**Selection by effective hole mass within a set of crystals that contain aluminium**

The goal is to find, among 11 crystals that contain aluminium, a crystal with an effective hole mass of 0.520 mₑ. A deviation of 0.030 mₑ is accepted. The effective hole mass of each candidate is computed separately with PBE in VASP. The atomic positions and cell shapes were taken from a prior PBEsol relaxation. Earlier calculations provide one minimum direct gap per candidate. The table lists these values.

```
candidate   structure  minimum direct gap (eV)
AlGaCdS4          I-4                    2.491
Sc2AlInN4        Pmmm                    0.861
MgZnAl4O8       F-43m                    4.468
TaVAl2O8           Cm                    2.271
Al4SbAs2P          Cm                    1.022
Al4GaSbAs4        R3m                    0.701
AlGaIn2S6       P-6m2                    0.418
YAlO3            Imma                    4.433
GaAlP2           P3m1                    1.696
MgAl4CdO8       F-43m                    3.656
AlGaIn2Se6         Cm                    0.673
```

Earlier results for crystals that contain aluminium show that those with a larger minimum direct gap mostly have a larger effective hole mass. This trend guides the choice of candidates.

We start with GaAlP2. The calculation gives 0.330 mₑ. The value is below the target. The next candidate needs a larger minimum direct gap. AlGaCdS4 has 2.491 eV and gives 0.523 mₑ. This crystal fulfils the target of 0.520 mₑ. The search is complete.